## Searching among crystals that contain gallium for a given minimum direct gap

The search concerns 11 crystals that contain gallium, and the goal is a minimum direct gap of 0.77 eV, within 0.09 eV. With rSCAN in GPAW 26.7.0, the candidates are calculated one at a time. The crystal structures had been relaxed beforehand with PBEsol. The table below lists the mean atomic mass of each candidate, which is already known.

```
candidate     structure  mean atomic mass (u)
Ga4Sb2AsP            Cm                 78.54
Ga3AlN4            P3m1                 36.52
AlGa2As3           Imm2                 65.20
YGaN2              P3m1                 46.66
GaP         zinc blende                 50.35
Sc2GaInO6         P-3m1                 37.04
GaInS2           Pmn2_1                 62.17
GaInP2              R3m                 61.62
AlGa3O6              Cm                 33.21
GaInP2            P-4m2                 61.62
AlGa3SbAs3           Cm                 72.83
```

Within crystals that contain gallium, earlier results show the minimum direct gap mostly falling as the mean atomic mass rises, so that a higher mean atomic mass points to a smaller minimum direct gap. This guides the selection. For AlGa2As3, the first candidate, the calculation gives 1.39 eV. With the last value too high, AlGa3SbAs3 is taken next, as its mean atomic mass (72.83 u) is higher. The calculation yields 0.81 eV. Here the target of 0.77 eV is met, and the crystal in question has been found after two runs.